For Ba2TaBiS6 (Fm-3m), the pressure is sought at which the volume per atom comes to 26.323 Å³, with a tolerance of 0.100 Å³. The runs are PET-OMat-S calculations performed in UPET. Within the present scheme, calculations are possible exclusively at 0, 2, 4 and 8 GPa.

The first run, at 0 GPa, gives 27.109 Å³. The current value is too high. It is known that pressure lowers the volume per atom. The search therefore moves to 4 GPa, which yields 25.633 Å³. A linear estimate from the last two runs gives about 2.1 GPa. Since 2 GPa is the nearest available setting, it is used next, yielding 26.337 Å³. With this result inside the tolerance, the search ends.

A complete record of the runs described above, in the order in which they were made, is given in the following table.

```
pressure (GPa)  volume per atom (Å³)
0                             27.109
4                             25.633
2                             26.337
```